We asked at which biaxial strain in the (0001) plane the strain normal to the plane of GeSnSe2 (R-3m) reaches 3.468 %, to within 0.400 %, and answered this with CHGNet 0.3.0 calculations in the chgnet package. Runs could be performed only at -2.4, -1.2, +1.2 and +2.4 %.

At +1.2 %, the first calculation yields -1.585 %. At this point the value is too low. It is known that a crystal that is stretched in a plane usually gets thinner across it. Following this, we chose -2.4 %, which gives 3.595 %. This is within the tolerance of the target, and the search ends here.